Among 13 crystals of space group Immm, one with a mean nearest-neighbour distance of 2.0085 Å (tolerance 0.0300 Å) is sought. Candidates are calculated one after the other with PET-OMAD-S in UPET 0.3.1.

For all candidates, the mean atomic mass is known in advance. The values are as follows.

```
candidate	mean atomic mass (u)
Hf3AlN2	98.4
HfSn3O8	55.2
Pb5SeS4	124.3
YAl2N3	30.8
Ge3SnO8	38.7
Ba2CuO3	64.4
LaY2Se3	92.3
InBi2N3	95.8
Hf2TiO6	55.6
Ta2VC3	74.8
Hf3TiO8	59.3
ZnPb2TeSe2	127.6
Zr2HfTiO8	44.7
```

In earlier results for crystals of space group Immm, crystals with a higher mean atomic mass were mostly found to have a larger mean nearest-neighbour distance. This is taken into account when selecting the next candidate.

Starting with HfSn3O8, we obtain a mean nearest-neighbour distance of 2.0676 Å.

The result lies above the target. We therefore move to a lower mean atomic mass and calculate Zr2HfTiO8 (44.7 u), which yields 2.0115 Å.

It matches the target of 2.0085 Å within the tolerance, and the search stops after two runs.